Target: an in-plane stress of -9.7 GPa for ZnO (P4/mmm), with a tolerance of 1.0 GPa. We vary the biaxial strain in the (001) plane and calculate each case with rVV10 in the unnamed code. Only -2.4, -1.2, +1.2 and +2.4 % are possible settings for a run here.

At -2.4 % the result is -13.7 GPa.

The current value is too low, and more stretching needs more tensile stress. So the next run uses +1.2 %. The result is 5.4 GPa.

Fit a straight line to the last two results and the target lands at roughly -1.6 %. At -1.2 %, the nearest setting, we get -6.3 GPa.

The target -9.7 GPa falls between the results for -2.4 % and -1.2 %, which sit next to each other in the list of settings. Both miss the tolerance. The best we can do is -1.2 %, with -6.3 GPa. Interpolating linearly, the target would be hit at about -1.8 %.